## Search over biaxial strain in its plane for a chosen film height of WMoS4 (single layer)

Using PET-OMAD-S in UPET, I searched for the biaxial strain in its plane at which WMoS4 (single layer) has a film height of 3.08 Å, to within 0.01 Å. The available runs cover 0, +1, +2 and +4 % and nothing in between.

The run at +4 % comes out at 3.04 Å. My first run used a setting at one end of the available range, and the value came out too low. That left only the settings on one side. I ran +1 % next, and it gave 3.10 Å. From a straight line through the last two runs I expect the target near +2.0 %, so I go to +2 %, the closest available. The result is 3.08 Å. That is close enough, so no further runs were needed.

Below is the full set of runs mentioned above, from first to last.

```
strain (%)  height (Å)
4                 3.04
1                 3.10
2                 3.08
```